At which biaxial strain in the (110) plane does CaB6 (Pm-3m) attain a mean nearest-neighbour distance of 1.871 Å, within 0.001 Å? r2SCAN+rVV10 calculations in the unnamed plane-wave code address this. The accessible settings are limited to 0, +0.8, +1.6 and +2.4 %.

At 0 %, the initial calculation yields 1.861 Å. Physical reasoning sets the next step: stretching a crystal usually moves its atoms apart. As the value is too low, the search continues at +1.6 % and obtains 1.871 Å. This value is within the tolerance, and the search stops here after two runs.